Screening crystals that contain scandium for a target band gap

Among 10 crystals that contain scandium, one with a band gap of 1.7 eV (tolerance 0.1 eV) is sought. The band gap is calculated candidate by candidate using r2SCAN in GPAW 26.7.0.

Each candidate's mean atomic mass is available beforehand and is given in the table.

```
candidate     structure  mean atomic mass (u)
Sc2TaNbN4O2        Amm2                    45
ScTaInAs           Pmmn                   104
ScAl8Cu4         I4/mmm                    40
Na2LiScF6         Fm-3m                    21
ScGeSbTe2Se2      I-4m2                    93
ScTaZnPt           P4mm                   122
ScAu          CsCl type                   121
YSc2Al3N6            Cm                    29
ScZn4InO7      P6_3/mmc                    41
SrSc2TiO6           R32                    32
```

Earlier results for crystals that contain scandium show that those with a higher mean atomic mass mostly have a smaller band gap, which guides the choice of candidate.

Starting with ScGeSbTe2Se2, the result is 0.0 eV. This is too low, so a crystal with a lower mean atomic mass is tried next: Sc2TaNbN4O2, whose mean atomic mass is 45 u. It gives 1.7 eV. This is the crystal being sought, so the search ends here.